### Determination of the biaxial strain in the (11-20) plane at which GaIn4Sb2P3 (R3m) reaches a specified density

The following runs, performed with PBEsol in VASP, seek the biaxial strain in the (11-20) plane that brings the density of GaIn4Sb2P3 (R3m) to 5.35 g/cm³, with a tolerance of 0.01 g/cm³. Calculations are available only at the following settings: -4.5, -3, -1.5 and 0 %.

The search begins at 0 %, where the result is 5.16 g/cm³.

So far the result is too low. It is known that stretching a crystal usually lowers its density. The search therefore moves to -3 %, which yields 5.35 g/cm³. This is close enough to the target of 5.35 g/cm³ to satisfy the tolerance. The search therefore ends, having required two runs.